Using GPAW 26.7.0 with HSE06@PBE, we calculate the band gap of 9 crystals that contain barium, one at a time, looking for a value of 5.32 eV within 0.10 eV. The crystal structures had been relaxed with PBEsol before these calculations were carried out. Each candidate is listed below together with its mean atomic mass, which is known in advance.

\begin{tabular}{lrr}
\hline
candidate & structure & mean atomic mass (u) \\
\hline
Ba3MgSn4O12 & Pmm2 & 55 \\
Ba6SiSnO10 & I-42m & 63 \\
BaZnCl2F2 & R-3m & 52 \\
BaCaO2 & P-6m2 & 52 \\
BaCdCl2F2 & R-3m & 60 \\
BaZr2PbO6 & Amm2 & 62 \\
Ba2GeTe3 & P-3m1 & 122 \\
BaS & rock salt & 85 \\
BaAlBO3F2 & P-62c & 33 \\
\hline
\end{tabular}

In earlier results for crystals that contain barium, crystals with a higher mean atomic mass have usually had a smaller band gap. The search makes use of this trend.

The first candidate is Ba6SiSnO10, whose band gap comes out at 3.47 eV. To bring the value up, we pick a crystal with a lower mean atomic mass: BaAlBO3F2, at 33 u. This gives 8.36 eV. The value lies above the target, and the next choice is therefore BaCdCl2F2, with a higher mean atomic mass of 60 u. Its result is 5.34 eV. That matches the target of 5.32 eV within the tolerance, and the search is complete after three runs.